The question is at which biaxial strain in the (0001) plane the mean nearest-neighbour distance of GeSn2C (P6_3mc) reaches 2.309 Å, within 0.001 Å. Calculations with PBEsol in VASP answer it. Each run must use one of the settings -1, 0, +1 and +2 %.

The first run, at 0 %, gives 2.315 Å. The result up to now is too high. The relevant fact is that stretching a crystal usually moves its atoms apart. This points toward -1 %. At -1 % the value is 2.309 Å. The tolerance is met. The search is complete after two runs.